Among 10 crystals of three elements, we look for a band gap of 1.11 eV, allowing 0.10 eV. Candidates are calculated one after another with HSE06 in the unnamed plane-wave code. Structural relaxation was done separately, with PBEsol. The table below gives the known mean atomic mass of every candidate.

| candidate | structure | mean atomic mass (u) |
|---|---|---|
| LiGaS2 | Amm2 | 35.20 |
| GeSnO4 | Cmmm | 42.56 |
| MnInPd2 | Heusler | 95.65 |
| Y2ReO5 | P4/n | 55.50 |
| TiWO5 | Pmc2_1 | 44.53 |
| Co3Ni4Pd | P2/m | 64.75 |
| AlIn3N4 | R3m | 53.43 |
| Ga2CdTe4 | I-4 | 108.89 |
| AlGaO3 | Cm | 28.94 |
| PtRhMo6 | Pm-3 | 109.21 |

Since earlier results for crystals of three elements mostly pair a higher mean atomic mass with a smaller band gap, we choose candidates accordingly.

We start with TiWO5, which gives 2.17 eV. The value is above the target. The next candidate should have a higher mean atomic mass. Co3Ni4Pd has 64.75 u, and it gives 0.00 eV. Fitting a straight line to the last two results gives a mean atomic mass near 54.41 u. Running AlIn3N4, at 53.43 u, yields 1.11 eV. The search ends here, since this crystal is the one that matches 1.11 eV.